Task: find the biaxial strain in the (001) plane at which MnFeCo3Ni3 (P-4m2) has a volume per atom of 10.93 Å³ (tolerance 0.01 Å³). Calculations are run with SevenNet-l3i5 in SevenNet. Runs are possible only at the following settings: -3, -2, -1 and 0 %.

At 0 %, 11.01 Å³ is obtained.

Because stretching a crystal usually gives it more volume, and the value obtained so far is too high, the search was moved to -2 %. This run gave 10.84 Å³.

A straight line through the last two runs reaches the target at about -0.9 %. The nearest available setting, -1 %, gives 10.93 Å³.

This falls within the tolerance, so no further settings were tried.

All runs are collected below in the order performed.

```
strain (%)	volume per atom (Å³)
0	11.01
-2	10.84
-1	10.93
```